My question here is simple: what strain along [100] under uniaxial stress brings the band gap of Al8Te2Se5S (Pm) to 0.787 eV, give or take 0.010 eV? To find out, I ran PBE+D3(BJ) calculations in ABINIT. Only the following settings could be computed: 0, +1.5, +3 and +4.5 %.

At 0 %, the result is 0.988 eV.

At the edge of the available range, the first setting gives a value above the target. The search is thus restricted to one side. Setting +1.5 % is tried next and yields 0.916 eV.

The linear estimate from the last two runs is about +4.2 %. The nearest setting I can use is +4.5 %, which gives 0.760 eV.

Since +1.5 % and +4.5 % bracket the target, the next run is at +3 %, in between. It gives 0.835 eV.

In the end no setting did the job. +3 % and +4.5 % are neighbours in the range, and the target of 0.787 eV lies between their results, but neither lands within the tolerance. The closer of the two is +4.5 %, with 0.760 eV. A straight line between them would reach the target at about +4.0 %.

The table below lists every run I have just described, in the order in which I carried them out.

\begin{tabular}{lr}
\hline
strain (\%) & band gap (eV) \\
\hline
0 & 0.988 \\
1.5 & 0.916 \\
4.5 & 0.760 \\
3 & 0.835 \\
\hline
\end{tabular}